The aim is to find the biaxial strain in the (001) plane at which ZrTiSiGe (Pm) has a strain normal to the plane of 1.1 % within 0.1 %, using PBEsol calculations in GPAW. Runs are available only at -1.5, -0.75, +0.75 and +1.5 %.

At +0.75 %, the starting point, the result is -0.7 %. The current value is too low, and a crystal that is stretched in a plane usually gets thinner across it. This points to -0.75 % as the next setting. It gives 0.7 %. A linear estimate from the last two runs puts the target near -1.18 %. The closest setting available is -1.5 %, and it yields 1.4 %. No setting meets the target. The neighbours -1.5 % and -0.75 % bracket 1.1 % without either falling within the tolerance. -1.5 % comes closest, at 1.4 %, and linear interpolation places the target near -1.18 %.

All runs are collected in the following table, in the order of calculation.

```
strain (%),normal strain (%)
0.75,-0.7
-0.75,0.7
-1.5,1.4
```